At which strain along [0001] under uniaxial stress does the volume per atom of TaMoN2 (P3m1) come to 10.395 Å³, within 0.005 Å³? This is determined from r2SCAN calculations carried out in VASP. Only the settings -1, -0.5, 0, +0.5 and +1 % are accessible to the calculations.

The search begins at 0 %, where the value is 10.424 Å³. The current value is too high. It is known that stretching a crystal usually gives it more volume. The search therefore moves to -0.5 %, which yields 10.397 Å³. With this result inside the tolerance, the search ends.